Finding the biaxial strain in the (001) plane at which Al2O3 (Pna2_1) attains a chosen volume per atom

Using r2SCAN+D3(BJ)-ATM in the unnamed plane-wave code, I searched for the biaxial strain in the (001) plane at which the calculated volume per atom of Al2O3 (Pna2_1) equals 9.170 Å³ to within 0.020 Å³. Calculations can be carried out only at the following settings: -2, -1, 0, +1 and +2 %.

The initial calculation at 0 % resulted in 8.925 Å³. The value obtained so far was too low. Since stretching a crystal usually gives it more volume, I chose +1 % as the next setting, which gave 9.042 Å³.

From a linear estimate through the last two points, the target should lie at roughly +2.1 %. I chose +2 % as the nearest available setting, which gave 9.160 Å³. With this value inside the tolerance, I stopped the search after three runs in total.